### Search over share of Br replaced by I for a target density of CsPbBr3 (cubic perovskite)

This search looked for the share of Br replaced by I that brought the density of CsPbBr3 (cubic perovskite) to 4.59 g/cm³, within 0.01 g/cm³, using r2SCAN calculations in GPAW. Runs were possible only at 0, 33.3, 66.7 and 100 %.

A first run was made at 66.7 %, giving 4.66 g/cm³. The value exceeded the target, and one run alone gave no direction. A run at 33.3 % followed and gave 4.63 g/cm³.

Still short of the target, the search went further in the same direction, to 0 %. The value there was 4.59 g/cm³. This met the target within the tolerance. In all, three runs were made.

The table below lists all runs described above, in the order in which they were made.

| share replaced (%) | density (g/cm³) |
|---|---|
| 66.7 | 4.66 |
| 33.3 | 4.63 |
| 0 | 4.59 |